Among 10 crystals of space group P6_222, which one has a formation energy of -2.6953 eV/atom, within 0.1000 eV/atom? To answer this, we calculate the formation energy with PBE in GPAW, one candidate after another.

The mean nearest-neighbour distance of each candidate is known from earlier calculations. The values are listed below.

| candidate | mean nearest-neighbour distance (Å) |
|---|---|
| SiO2 | 1.6322 |
| TaSi2 | 2.5860 |
| GeO2 | 1.7658 |
| CO2 | 1.3974 |
| TaAs2 | 2.8068 |
| SiSe2 | 2.3260 |
| SnO2 | 1.9440 |
| WPb2 | 2.9875 |
| TiO2 | 1.8224 |
| WSi2 | 2.5802 |

Earlier results suggest a rule that holds for crystals of space group P6_222. Where the mean nearest-neighbour distance is larger, the formation energy is mostly higher as well. We follow this rule in choosing candidates. First, TaSi2 is calculated. Its formation energy is -0.4746 eV/atom. This is too high. The next candidate should have a smaller mean nearest-neighbour distance. We take SiO2, with a mean nearest-neighbour distance of 1.6322 Å. It gives -2.6840 eV/atom. With this result the target is met. The search ends here.